Matching a set volume per atom among crystals that contain lanthanum

Using PET-MAD-S 1.6 in UPET, candidates from 10 crystals that contain lanthanum are calculated in turn to find a volume per atom of 11.9 Å³, within 0.5 Å³. The table gives the mean atomic mass of each candidate, known in advance.

<table>
<tr><th>candidate</th><th>mean atomic mass (u)</th></tr>
<tr><td>LaSbTe (P4/nmm)</td><td>129.42</td></tr>
<tr><td>La3Ti2AlO9 (P4/mmm)</td><td>45.56</td></tr>
<tr><td>LaFe2Si2 (I4/mmm)</td><td>61.35</td></tr>
<tr><td>La2PN (R-3m)</td><td>80.70</td></tr>
<tr><td>LaB5C (P4mm)</td><td>29.28</td></tr>
<tr><td>LaB12 (Fm-3m)</td><td>20.66</td></tr>
<tr><td>LaYScAlO6 (R3)</td><td>39.57</td></tr>
<tr><td>La4Zr3O12 (R-3)</td><td>53.75</td></tr>
<tr><td>La3Sc3Zn2C2 (P-4m2)</td><td>70.64</td></tr>
<tr><td>NaLaW2O8 (I-4)</td><td>54.80</td></tr>
</table>

In crystals that contain lanthanum, mean atomic mass is a useful guide, since earlier results mostly pair a higher mean atomic mass with a larger volume per atom. The first candidate is La4Zr3O12. Its volume per atom comes out as 13.7 Å³. Since the value is too high, La3Ti2AlO9 is tried next for its lower mean atomic mass of 45.56 u. It gives 11.7 Å³. This is the crystal sought, and the search ends.